Tuning the mean nearest-neighbour distance of BaTeF6 (Fdd2) by strain along [010] under uniaxial stress

The question is at which strain along [010] under uniaxial stress the mean nearest-neighbour distance of BaTeF6 (Fdd2) reaches 2.1157 Å, within 0.0008 Å. I answer it with r2SCAN calculations in VASP 6.6.1. I can run the calculations only at the following settings: -2, -1, 0, +1 and +2 %.

Run 1 is at 0 %. It gives 2.1181 Å.

The last run left the value too high. Given that stretching a crystal usually moves its atoms apart, the next setting should be -1 %. With it I get 2.1140 Å. Result of the search: no setting qualifies. The target of 2.1157 Å sits between the values from -1 % and 0 %, two neighbouring settings, and both miss the tolerance. The best I have is -1 %, at 2.1140 Å. A straight line through both results crosses 2.1157 Å at about -0.6 %.